Screening crystals of space group Im-3m that contain antimony for a chosen volume per atom

Among 10 crystals of space group Im-3m that contain antimony, I looked for one with a volume per atom of 35.3 Å³ (within 0.5 Å³), calculating the candidates one after another with PBE in the unnamed plane-wave code.

The mean atomic mass, known beforehand for all candidates, is given in the table below.

```
candidate  mean atomic mass (u)
Ga3Sb                        83
Sb                          122
Cs4Sb                       131
Be4Sb3                       57
PtSb4                       136
In3Sb                       117
SbS4                         50
InSb4                       120
PbSb3                       143
GaSb3                       109
```

The choice of candidates is guided by earlier results for crystals of space group Im-3m that contain antimony, in which a higher mean atomic mass has mostly gone together with a larger volume per atom. For the first candidate, SbS4, the calculated volume per atom is 23.6 Å³. Being too low, this calls for a candidate with a mean atomic mass that is higher. Ga3Sb, at 83 u, gives 22.6 Å³. The result for Ga3Sb moved away from the target, against the rule of thumb, so the mean atomic mass is evidently not all that matters. The search continues regardless. Being too low, this calls for a candidate with a mean atomic mass that is higher. GaSb3, at 109 u, gives 27.6 Å³. The result is too low, so a crystal whose mean atomic mass is higher comes next. That is Sb (122 u), which gives 35.2 Å³. That matches the target of 35.3 Å³, and the search ends after four runs.